### The lattice parameter a of AlB3P4 (P-4m2) as a function of share of P replaced by Se

The task is to find the share of P replaced by Se at which AlB3P4 (P-4m2) has a lattice parameter a of 3.38 Å, to within 0.01 Å. Calculations with PBEsol, run in VASP, are used for this. Calculations are available only at the following settings: 0, 6.25, 12.5 and 25 %.

At 0 %, the starting point, the result is 3.32 Å. Since the first run sat at the end of the available range and fell short of the target, the remaining candidates all lie on one side. 6.25 % is taken next and yields 3.34 Å.

The change was in the right direction but too small. Going on to 12.5 % gives 3.35 Å. The last two results, joined by a straight line, meet the target at about 31.2 %. At 25 %, the available setting closest to this, the result is 3.38 Å. This agrees with the target of 3.38 Å to within the tolerance, which ends the search after four runs.